## The band gap of crystals that contain lead: a screening study

Calculations with LAK in VASP are made one candidate at a time to find which of 12 crystals that contain lead has a band gap of 0.9 eV, within 0.1 eV. Previously calculated values of volume per atom are as follows.

| candidate | volume per atom (Å³) |
|---|---|
| SiGe2Pb3 (P3m1) | 33.82 |
| Na2MgPb (P6_3/mmc) | 29.62 |
| Pb2TeSe (P4/mmm) | 34.55 |
| HfTiPb2O6 (P4mm) | 13.85 |
| HfAl2PbO6 (P4/mmm) | 10.26 |
| ZnPbS2 (R-3m) | 22.00 |
| ZrSn2Pb3O9 (Pmm2) | 14.44 |
| TiPbS3 (P4mm) | 25.72 |
| SnPbBi2Cl2O4 (Amm2) | 20.15 |
| TiSnPb2O6 (Imm2) | 13.40 |
| TiSnPb2O6 (Pmm2) | 13.65 |
| SiPb3 (P3m1) | 38.71 |

The choice of candidates follows a trend seen in earlier results for crystals that contain lead, where a larger volume per atom mostly goes with a smaller band gap.

The search starts with SiGe2Pb3, which gives 0.0 eV.

The result is too low. The next candidate, Na2MgPb, has a smaller volume per atom (29.62 Å³) and gives 0.0 eV.

With the result too low, the search turns to a smaller volume per atom. ZnPbS2, with 22.00 Å³, gives 0.9 eV.

This lies inside the tolerance, which identifies this crystal as the one sought.